### Setting the strain along [0001] under uniaxial stress to reach a wanted minimum direct gap for LiNbS2 (P6_3/mmc)

Let us find the strain along [0001] under uniaxial stress at which LiNbS2 (P6_3/mmc) reaches a minimum direct gap of 1.50 eV, to within 0.01 eV. We try settings one at a time, calculating each with Quantum ESPRESSO at the LDA level. Before these calculations, the crystal structures had been relaxed with PBEsol. Keep in mind that results can be obtained for -1.5, -1, -0.5 and 0 % only, so those are the settings we can check.

Our first try is at -1 %, and it comes out at 1.54 eV. We are above the target and need a second point to find the direction. At -0.5 %, the result is 1.57 eV.

Drawing a straight line through the last two points, we expect the target near -1.67 %. We run the closest setting, -1.5 %, and get 1.50 eV. That is close enough to the target of 1.50 eV, and we can stop.